Sought is the strain along [110] under uniaxial stress at which SiSn3 (P-4m2) has a volume per atom of 30.85 Å³ (within 0.02 Å³). Calculations with PBEsol in VASP are used for this. No settings other than -0.8, 0, +0.8 and +1.6 % are accessible for the runs.

The first run is made at 0 %, and 30.73 Å³ is obtained. It is known that stretching a crystal usually gives it more volume. With the current value too low, the search was therefore moved to +0.8 %, which gave 30.80 Å³. A straight line through the last two runs reaches the target at about +1.37 %. The nearest available setting, +1.6 %, gives 30.89 Å³. Since no setting lies between +0.8 % and +1.6 %, and neither of their results is within the tolerance of the target, the search stops here. The target of 30.85 Å³ is bracketed by the two results. The closest result is 30.89 Å³, at +1.6 %, and a straight-line estimate gives about +1.24 % for 30.85 Å³.